Tuning the volume per atom of WN2 (Fd-3m) by strain along [001] under uniaxial stress

Target: a volume per atom of 25.99 Å³ for WN2 (Fd-3m), within 0.01 Å³. Calculations with PBE in CP2K search over strain along [001] under uniaxial stress. The search is limited to runs at 0, +1.5, +3 and +4.5 %.

The search starts at 0 % and gets 25.85 Å³. Because stretching a crystal usually gives it more volume, a value that is too low points to +1.5 %. That setting gives 25.91 Å³. A straight line through the last two runs reaches the target at about +3.5 %. The nearest available setting, +3 %, gives 25.95 Å³. On a straight line through the last two points, the target lies at about +4.5 %. A run at the nearest setting, +4.5 %, gives 25.99 Å³. That meets the target of 25.99 Å³ within tolerance. The search stops here, after four runs.